The question here is what pressure brings the density of CoNi2B3 (C2/m) to 7.601 g/cm³, to within 0.007 g/cm³. Calculations with PBEsol in VASP 6.6.1 answer it. For this check, the available settings are 0, 1.5, 3 and 6 GPa, so the answer has to come from one of those.

The first calculation, at 3 GPa, gives 7.528 g/cm³.
The value so far is too low. Since pressure raises the density, the next run goes to 6 GPa, which gives 7.600 g/cm³.
Good enough. The search ends here, after two runs in total.